Exercise: at which biaxial strain in the (0001) plane does the density of ZnCdSe2 (P3m1) reach 5.40 g/cm³, within 0.01 g/cm³? Calculations with WC in SIESTA 5.4.2 answer this. Runs are possible only at -0.5, 0, +0.5 and +1 %.

At +1 %, the first run gives 5.37 g/cm³. So far the result is too low, and stretching a crystal usually lowers its density. This points to 0 %, which gives 5.44 g/cm³.

A straight line through the last two runs reaches the target at about +0.57 %. The nearest available setting is +0.5 %, which gives 5.40 g/cm³. This matches 5.40 g/cm³ within the tolerance, which ends the search.